Pressure as a means to set the minimum direct gap of NaBr (rock salt)

The question is at which pressure the minimum direct gap of NaBr (rock salt) reaches 5.00 eV, within 0.03 eV. Calculations with PBEsol+D3(BJ) in SIESTA 5.4.2 answer it. The available runs are limited to 0, 1.5, 3 and 6 GPa.

A first run is made at 3 GPa. The result is 4.74 eV. This is below the target. A second run, at 6 GPa, is needed to find the direction. It gives 5.01 eV. The result is close enough to the target. The search took two runs. Interpolation between the runs puts the exact value of 5.00 eV at about 5.89 GPa.